The search covers 12 crystals of space group P4/mmm that contain nickel for an elastic constant C44 of 126.5 GPa ± 2.0 GPa. Each candidate is calculated separately with PBEsol in the unnamed plane-wave code. For each candidate, the mean nearest-neighbour distance is available from earlier calculations. The values are as follows.

\begin{tabular}{lr}
\hline
candidate & mean nearest-neighbour distance (Å) \\
\hline
NbAl5Ni4 & 2.5102 \\
Ti5Ni3 & 2.5793 \\
Al3Ni2Ru & 2.5083 \\
Al4Ni3Ru & 2.4962 \\
InNi2Cu & 2.5961 \\
NiAgIr2 & 2.6498 \\
Al6Ni3PtRu2 & 2.5240 \\
CoNiSn2 & 2.6959 \\
NiCu2Ag & 2.5838 \\
ZnNiAg2 & 2.7152 \\
MgCoNi2C & 2.0233 \\
Al2Ni3Cu & 2.4457 \\
\hline
\end{tabular}

For crystals of space group P4/mmm that contain nickel, earlier results link a larger mean nearest-neighbour distance to a lower elastic constant C44 in most cases. This trend guides which candidate comes next.

Candidate one, ZnNiAg2, yields 78.0 GPa. The result is below target. Next is Al2Ni3Cu, with a smaller mean nearest-neighbour distance of 2.4457 Å, giving 127.5 GPa. The result lies within the tolerance, so the search stops at this crystal.